Which of the crystals of space group R-3m has the wanted lattice parameter b

The task is to find which of 8 crystals of space group R-3m has a lattice parameter b of 4.303 Å, within 0.040 Å. The lattice parameter b is calculated for one candidate at a time with MACE-MPA-0 in MACE.

We already have the mean atomic mass for all candidates, as listed here.

```
candidate,mean atomic mass (u)
GaInTe2,109.9
LiLaO2,44.5
NaYO2,36.0
MgZnO2,30.4
MgNiO2,28.7
YAgO2,57.2
GaAgTe2,108.2
GaCuTe2,97.1
```

In earlier results for crystals of space group R-3m, the lattice parameter b has mostly been larger where the mean atomic mass is higher, so the mean atomic mass serves as a guide for picking candidates.

First up is GaCuTe2, with a result of 4.040 Å. That is too low, so the next candidate has a higher mean atomic mass: GaInTe2, with 109.9 u. It gives 4.314 Å. Its result is within the tolerance, so the search stops here with this crystal as the answer.